## The density of BiFeO3 (R3c) as a function of strain along [0001] under uniaxial stress: work so far

At which strain along [0001] under uniaxial stress does BiFeO3 (R3c) reach a density of 8.614 g/cm³, within 0.004 g/cm³? We settle this with PBEsol calculations done in VASP. The calculations can be done at -1.5, -1, -0.5 and 0 % and at no other settings.

The search begins at 0 %, with a result of 8.586 g/cm³.

Our current value was too low. Physics helps here: stretching a crystal usually lowers its density. That fixes the side of the next setting, −0.5 %, and the run there gave 8.613 g/cm³.

The value is within the tolerance, and we stopped the search at this point, after two runs in total.